Determination of the pressure that sets the mean nearest-neighbour distance of SiGeO4 (P2_12_12)

Target: a mean nearest-neighbour distance of 1.7728 Å for SiGeO4 (P2_12_12), within 0.0010 Å. Parameter: pressure. Method: rigid-ion Morse in LAMMPS 22 Jul 2025. Settings other than 0, 2, 4 and 8 GPa cannot be run.

At 8 GPa, the calculated value is 1.7705 Å.

Given that the present value is too low and that pressure usually brings the atoms closer together, the appropriate next setting is 4 GPa. It gives 1.7754 Å.

The search ends without a match. Between the adjacent settings 4 GPa and 8 GPa the result crosses the target of 1.7728 Å, yet both results lie outside the tolerance. Best result: 1.7705 Å, at 8 GPa. Estimated setting for 1.7728 Å by linear interpolation: about 6.1 GPa.